The target is a density of states at the Fermi level of 0.66 states/eV per atom for TiWO4 (Cmmm), within 0.01 states/eV per atom. The setting to vary is biaxial strain in the (010) plane. Each run uses PBE in the unnamed code. The settings at which a calculation may be performed are restricted to -2, -1, 0, +1 and +2 %.

A first calculation at -2 % gives 0.59 states/eV per atom. The first value was too low. It came from a setting at the end of the range. Every other setting lies on the same side. We try 0 % and get 0.63 states/eV per atom. Progress, but not enough. The next run goes further, to +1 %. The result is 0.66 states/eV per atom. This is within the tolerance. The search ends here.